Finding the strain along [110] under uniaxial stress at which BAs (zinc blende) attains a chosen mean nearest-neighbour distance

The aim here is to find at which strain along [110] under uniaxial stress the mean nearest-neighbour distance of BAs (zinc blende) comes to 2.0637 Å, within 0.0010 Å. I answer this with PET-MAD-S 1.6 calculations in UPET. Calculations can be carried out only at the following settings: -2.25, -1.5, -0.75 and 0 %.

The first run, at 0 %, gave 2.0716 Å. The value obtained so far was too high. Since stretching a crystal usually moves its atoms apart, I chose -1.5 % as the next setting, which gave 2.0572 Å. The last two runs, joined by a straight line, point to about -0.82 %. At -0.75 %, the closest available setting, I obtained 2.0640 Å. This is close enough to 2.0637 Å to fall within the tolerance, so no further runs were needed.